# Finding the share of Al replaced by Sn at which Al2Cu (I4/mcm) reaches a target volume per atom

For Al2Cu (I4/mcm), which share of Al replaced by Sn brings the volume per atom to 14.467 Å³, within 0.300 Å³? We calculate it with PBEsol, using VASP 6.6.1. The settings we can actually compute are 0, 25, 50, 75 and 100 %, and no others.

At 50 % the result is 17.161 Å³.

That is too high. One run does not tell us which way to go, so we try 0 % next and get 14.478 Å³. The result matches 14.467 Å³ within the tolerance, which ends the search after two runs.